The mean nearest-neighbour distance of Ga2O3 (C2/m) is to be brought to 1.880 Å, within 0.001 Å, by a suitable choice of strain along [001] under uniaxial stress. The calculations use CHGNet 0.3.0 in the chgnet package. Runs are possible at -1.5, -0.75, 0, +0.75 and +1.5 %, and not at any setting in between.

The result of the first run, at 0 %, is 1.885 Å. It is known that stretching a crystal usually moves its atoms apart. As the value obtained so far is too high, the search moves to -1.5 %, and the result there is 1.880 Å. The target, 1.880 Å, is reached within the tolerance, so the search ends.